**Screening of crystals that contain phosphorus for a target Young's modulus**

The search covers 12 crystals that contain phosphorus, with the aim of finding a Young's modulus of 59.96 GPa (tolerance 10.00 GPa). Candidates were calculated one after another with PW91 in SIESTA 5.4.2.

The candidates and their mean nearest-neighbour distances, as obtained in earlier calculations, are as follows.

| candidate | structure | mean nearest-neighbour distance (Å) |
|---|---|---|
| Sc2PCl3 | P4/mmm | 2.5409 |
| BaPI | Cc | 2.9306 |
| TaNbP2 | Imm2 | 2.5417 |
| InP | wurtzite | 2.5885 |
| KMgP | P4/nmm | 2.9165 |
| Ca3GeP | Pm-3m | 2.9118 |
| MgSiP2 | I-42d | 2.3541 |
| BP | wurtzite | 1.9799 |
| KHfPBr2 | P-6m2 | 2.7420 |
| AlIn2SbP2 | I-4m2 | 2.5649 |
| Al4As3P | Cm | 2.4435 |
| AlP | wurtzite | 2.3929 |

Among crystals that contain phosphorus, a larger mean nearest-neighbour distance has mostly gone with a lower Young's modulus in earlier results, and the selection was made accordingly.

The search starts with BaPI, which gives 24.32 GPa. Too low. Moving to a smaller mean nearest-neighbour distance, the next candidate is Ca3GeP (2.9118 Å), which yields 54.95 GPa. This crystal is the one sought, and the search ends after two runs.